Search among 11 crystals of space group R3 for a Debye temperature of 194.98 K, tolerance 10.00 K. Each candidate run separately with MACE-MPA-0 in MACE.

Mean atomic mass for all candidates, known beforehand:

| candidate | mean atomic mass (u) |
|---|---|
| Sc2TiSbO6 | 36 |
| GaFe3O6 | 33 |
| InCo4Ge3 | 71 |
| RbNiP3O9 | 27 |
| ZnCd5Se4S2 | 84 |
| Mg2ZrTiO6 | 28 |
| Li4TaV2BiO12 | 36 |
| LaRu2BiO6 | 65 |
| Ru4Si3C | 63 |
| Zn3TeO6 | 42 |
| Pt3PO4F3 | 67 |

Among crystals of space group R3, earlier results link a higher mean atomic mass to a lower Debye temperature in most cases. The choice follows this.

Started with InCo4Ge3. Got 367.67 K.

Too high. Next comes ZnCd5Se4S2, whose mean atomic mass is higher at 84 u. Its result is 194.63 K.

This crystal is the one we wanted. Search done after two runs.